Our aim is to find the strain along [001] under uniaxial stress at which SbNO (I2_12_12_1) has an effective hole mass of 2.99 mₑ, within 0.02 mₑ. To this end we carry out a series of r2SCAN calculations in the unnamed code. Here the choice is limited: a run can be performed at -4.5, -3, -1.5 and 0 %, and at no other setting.

Starting at 0 %, we obtain 3.09 mₑ. A value that is too high at an end of the range tells us which way to go, since settings exist on one side only. The next step is −3 %, and this run gives 2.87 mₑ.

If we draw a straight line through the last two results, it meets the target at roughly −1.4 %. We therefore run at −1.5 %, the closest setting available, and obtain 2.98 mₑ. This meets the target of 2.99 mₑ within the tolerance, which brings the search to an end.